**Adjusting strain along [0001] under uniaxial stress to bring TiTaMoC3 (P3m1) to a target volume per atom**

Target for TiTaMoC3 (P3m1): a volume per atom of 10.465 Å³, within 0.006 Å³. I vary the strain along [0001] under uniaxial stress and calculate each setting with MACE-MPA-0 in MACE. Runs are possible at -3, -2, -1 and 0 % only, so I have to work with those points.

I start at 0 %, which gives 10.593 Å³. The last result is too high, and stretching a crystal usually gives it more volume. I therefore chose -2 % as the next setting. Result: 10.508 Å³. Drawing a straight line through the last two results, I expect the target near -3.0 %. I run the closest setting, -3 %, and get 10.466 Å³. This is close enough to 10.465 Å³, and the search ends.